Question: at which biaxial strain in the (001) plane does the minimum direct gap of ZnAl2O4 (spinel) reach 6.21 eV, within 0.02 eV? Calculations with GLLB-SC in GPAW are used to answer it. The crystal structures had been relaxed with PBE before these calculations. Runs are available only at -3, -1.5, 0, +1.5 and +3 %.

A first calculation at 0 % returns 6.46 eV. That is too high, and one run does not show which way to go. A second run at +1.5 % gives 6.33 eV. A straight line through the last two runs reaches the target at about +2.9 %. The nearest available setting is +3 %, which gives 6.20 eV. The result meets the target (6.21 eV) within tolerance. Search complete.